### Locating a target minimum direct gap among crystals that contain oxygen

A minimum direct gap of 4.462 eV, to within 0.100 eV, is the aim of a search among 10 crystals that contain oxygen. Candidates are calculated one at a time with r2SCAN+rVV10 in the unnamed plane-wave code. Prior to these calculations, the structures had been relaxed with r2SCAN. Each candidate is listed below with its mean atomic mass, known in advance.

| candidate | mean atomic mass (u) |
|---|---|
| BaTiO3 (P2_1/m) | 46.6 |
| SrTiO3 (P2_1/m) | 36.7 |
| TiSnO3 (P2_1/m) | 42.9 |
| LaMnSbO (P4/nmm) | 82.9 |
| KLaHf2O6 (Amm2) | 63.1 |
| TaVO5 (P2_1/m) | 44.6 |
| CdHClO (P6_3mc) | 41.2 |
| KScHf2O6 (Amm2) | 53.7 |
| LaMnPO (P4/nmm) | 60.2 |
| LaMnBiO (P4/nmm) | 104.7 |

Earlier results for crystals that contain oxygen indicate that a higher mean atomic mass mostly comes with a smaller minimum direct gap, and the candidates are chosen with this in mind.

For KScHf2O6, taken first, the minimum direct gap is found to be 4.195 eV. As the value is too low, BaTiO3 is calculated next, its mean atomic mass being lower at 46.6 u. The result is 4.474 eV. The crystal sought is thus found after two runs.